At what share of Sn replaced by Si does the band gap of SnO2 (Pbcn) come to 1.568 eV, within 0.200 eV? I answered this with PBE+D3 calculations in CP2K. All structures had first been relaxed with r2SCAN, and these relaxed structures were then used for the calculations. For this part of the report, the only settings that could be modelled were 0, 25, 50, 75 and 100 %.

Starting at 75 % gives a value of 3.748 eV. This is too high, and one run does not show which way to go, so a second run was made at 100 %. It gives 5.640 eV.

A linear estimate from the last two runs puts the target at roughly 46 %, so the next run was at 50 %, the closest setting available. It gives 2.511 eV. A linear estimate based on the last two runs gives about 35 %. The nearest available setting is 25 %, and there the result is 1.654 eV. This is within the tolerance, so the search ended here.